This memo sets out a search among 10 chlorine-doped crystals for a substitution energy of 1.270 eV within 0.100 eV, calculating one candidate at a time with PBEsol in VASP. Earlier calculations give the following values of distance to the site's neighbours for the candidates.

```
candidate  crystal structure                      defect  mean distance to neighbours (Å)
Cd3SeS2                 P3m1  Cl-doped, cell of 24 atoms                             2.76
LiFeP                 P4/nmm  Cl-doped, cell of 24 atoms                             2.16
CoSbS                  P2_13  Cl-doped, cell of 24 atoms                             2.45
CsAg2Br3                Cmcm  Cl-doped, cell of 24 atoms                             2.71
RuS2                    Pa-3  Cl-doped, cell of 24 atoms                             2.42
Hf3AlN                  Cmcm  Cl-doped, cell of 30 atoms                             2.42
ZrHfC2                  R-3m  Cl-doped, cell of 28 atoms                             2.52
Zr2HfTiO8                 Pm  Cl-doped, cell of 24 atoms                             2.54
Cd2HgTeS2               P3m1  Cl-doped, cell of 24 atoms                             2.93
SrCaIr3O8                R3m  Cl-doped, cell of 26 atoms                             2.35
```

The selection draws on earlier results for chlorine-doped crystals, in which a larger distance to the site's neighbours has mostly been accompanied by a lower substitution energy.

The first candidate is Cl-doped LiFeP, with a substitution energy of 1.529 eV. Since the value is too high, the search moves to a larger distance to the site's neighbours and takes Cl-doped SrCaIr3O8 (2.35 Å), which yields 1.990 eV. Cl-doped SrCaIr3O8 went the wrong way, against the expected trend. Evidently the distance to the site's neighbours does not decide the matter alone. Being too high, this points towards a larger distance to the site's neighbours. The candidate Cl-doped CoSbS, with a distance to the site's neighbours of 2.45 Å, gives 1.022 eV. The value falls short of the target. We therefore moved to Cl-doped RuS2, whose distance to the site's neighbours is smaller at 2.42 Å, and obtained 1.298 eV. The result lies within tolerance of the target of 1.270 eV, so the search closes with this crystal.